Which of 8 sheets that contain phosphorus has a maximum atomic spin moment of 2.329 μB, to within 0.070 μB? To answer this, the maximum atomic spin moment is calculated for individual candidates in turn, using rev-vdW-DF2 in VASP.

The candidates and their density of states near the Fermi level, as obtained in earlier calculations, are listed in the table below.

| candidate | form | DOS within 0.2 eV of the Fermi level (states/eV per atom) |
|---|---|---|
| MnPSe3 | 2 layers | 0.4 |
| Fe2PBr | 4 layers | 0.7 |
| CrPI | turned 180°, P over a hollow | 0.6 |
| MnCrP2S6 | 2 layers | 0.2 |
| Mn2As3P2Cl3 | single layer | 0.3 |
| Mn2P2Te3S3 | 2 layers | 0.4 |
| Fe2PCl | 3 layers | 0.7 |
| MnInPCl | single layer | 0.6 |

Among sheets that contain phosphorus, a higher density of states near the Fermi level has in earlier results mostly gone with a smaller maximum atomic spin moment. The choice of candidates is guided accordingly. The first candidate is Mn2P2Te3S3, whose maximum atomic spin moment comes out as 3.942 μB. The result lies above the target, so Fe2PCl is taken next because of its higher density of states near the Fermi level of 0.7 states/eV per atom. It gives 2.161 μB. Since the result falls short of the target, the next candidate should have a lower density of states near the Fermi level. This is CrPI (0.6 states/eV per atom), which gives 2.362 μB. The crystal sought has thus been found after three runs.